Among 10 crystals of two elements, we look for one with a maximum instantaneous d-shell moment of 2.935 μB, within 0.070 μB, calculating each candidate separately with PBEsol+DMFT in w2dynamics 1.1.5 on the bands of Quantum ESPRESSO 7.5. The crystal structures had been relaxed with r2SCAN+rVV10 before these calculations. The DMFT results are for the paramagnetic state at 600 K.

Below, the maximum lasting d-shell moment of each candidate is given as found in earlier calculations.

| candidate | max. lasting moment of a d shell (μB) |
|---|---|
| NiO2 (fluorite) | 0.589 |
| NiSe2 (Pbca) | 0.229 |
| MoSe2 (P6_3/mmc) | 0.000 |
| NiSe2 (P6_3/mmc) | 0.083 |
| NiO2 (I4_1/amd) | 0.074 |
| VTe2 (Pa-3) | 3.085 |
| VSe2 (P6_3/mmc) | 0.598 |
| NiO2 (rutile) | 0.049 |
| MoTe2 (CdI2 type) | 0.136 |
| MoS2 (R3m) | 0.055 |

The choice here is guided by earlier results for crystals of two elements: a larger maximum lasting d-shell moment mostly comes with a larger maximum instantaneous d-shell moment.

The first candidate is NiSe2 (Pbca), and its maximum instantaneous d-shell moment comes out as 1.080 μB.

This is too low, so a crystal with a larger maximum lasting d-shell moment is tried next: VTe2, whose maximum lasting d-shell moment is 3.085 μB. It gives 3.272 μB.

Since the value is too high, we turn to VSe2, with a smaller maximum lasting d-shell moment of 0.598 μB. The result is 1.867 μB.

The search ends here without a match. From the results so far and the rule that guided the search, the wanted crystal should have a maximum lasting d-shell moment between 0.598 μB and 3.085 μB, but none of the untried candidates falls in that range. The closest result came from VTe2, at 3.272 μB.